The question here is which of 9 crystals that contain gallium has a band gap of 6.765 eV, within 0.100 eV. The band gap was calculated with B3LYP in the unnamed code, for one candidate at a time. The geometries entering these calculations come from a prior relaxation with PBEsol. The mean atomic mass of every candidate is known in advance and is listed below.

| candidate | mean atomic mass (u) |
|---|---|
| YScGaN3 (P3m1) | 40.93 |
| GaAlN2 (P3m1) | 31.18 |
| Al4GaSbAs4 (R3m) | 59.91 |
| YGaN2 (R-3m) | 46.66 |
| YSc3GaN5 (I4mm) | 36.35 |
| ScGaN2 (R-3m) | 35.67 |
| GaPO4 (C222_1) | 27.45 |
| MgGaInO4 (R3m) | 38.98 |
| GaInN2 (R-3m) | 53.14 |

The choice is guided by earlier results for crystals that contain gallium: those with a higher mean atomic mass mostly have a smaller band gap.

1. A first calculation for YScGaN3 gives 2.300 eV.
2. The result falls short of the target, which points to a crystal with a lower mean atomic mass. For GaPO4, with 27.45 u, the value is 6.751 eV.

The search is complete: this is the crystal being looked for.